The target is a density of 5.72 g/cm³ for Sr2TiRuO6 (P4/mmm), with a tolerance of 0.01 g/cm³. The setting varied is the biaxial strain in the (001) plane. Each run uses PBE in Quantum ESPRESSO. Only the settings -0.75, 0, +0.75 and +1.5 % were available for the runs.

A first calculation at -0.75 % returns 5.76 g/cm³.
The result so far is too high. It is known that stretching a crystal usually lowers its density. The next run therefore uses 0 %. It gives 5.70 g/cm³.
Between -0.75 % and 0 % there is no further setting to try. The target of 5.72 g/cm³ falls between their results, yet neither is close enough. Of the two, 0 % comes closest with 5.70 g/cm³. A straight line through both results crosses the target at roughly -0.25 %.